Search for a target minimum direct gap among crystals that contain scandium

We looked for a minimum direct gap of 0.83 eV, within 0.10 eV, among 12 crystals that contain scandium. One candidate at a time was calculated with PBEsol in VASP.

Previous calculations give the formation energy of all candidates. They are summarised in the table that follows.

```
candidate   structure  formation energy (eV/atom)
Sc3AlO6           R32                       -3.47
YSc3B2N6           Cm                       -1.34
ScCuS2           R-3m                       -1.20
YSc3Ga2N6        P3m1                       -1.36
ScAsO4         I4_1/a                       -2.34
ScSbTe2Se          Cm                       -0.72
LaSc2AlO6       P-3m1                       -3.16
ScAlGa2N4        Cmmm                       -0.93
NaScZr2O6        Pmm2                       -3.08
Sr2ScNbO6        Amm2                       -3.19
ScBiO3           R-3c                       -2.39
Mg2ScGa3O8       R-3m                       -2.51
```

In earlier results for crystals that contain scandium, crystals whose formation energy is higher mostly have a smaller minimum direct gap. We rely on this trend when selecting candidates. For the first candidate, Sr2ScNbO6, the minimum direct gap came out as 1.67 eV. Since the value was above the target, we chose a crystal with a higher formation energy. The choice was Mg2ScGa3O8, at -2.51 eV/atom, which gave 3.26 eV. Contrary to the rule of thumb, Mg2ScGa3O8 moved the result away from the target. Factors other than the formation energy must also play a part. To lower the result, the next candidate needed a higher formation energy. ScSbTe2Se, with -0.72 eV/atom, gave 0.33 eV. A linear estimate based on the last two results points to a formation energy of about -1.03 eV/atom. The next candidate was therefore ScAlGa2N4, at -0.93 eV/atom, which gave 0.49 eV. From the last two results, a linear estimate puts the target at a formation energy of roughly -1.38 eV/atom. Among those left, YSc3Ga2N6 is nearest with -1.36 eV/atom. It yielded 0.79 eV. It is therefore the crystal that was looked for. The search required five runs.